The question here is at which strain along [11-20] under uniaxial stress the uniaxial stress of LiTaO3 (R3c) reaches −1.9 GPa, within 0.4 GPa, and we answer it with PBEsol calculations in VASP 6.6.1. Now, runs can be done at -2, -1, +1 and +2 %, but not at any other setting.

Beginning at +2 %, the result is 4.0 GPa.

The value so far is too high, and since more stretching needs more tensile stress, the next setting to try is +1 %, which gives 2.0 GPa.

From the last two runs, a straight line suggests about −0.9 %. So −1 % is next, being the nearest we have, and it comes out at −2.0 GPa.

This lands close enough to −1.9 GPa, so we are done after three runs.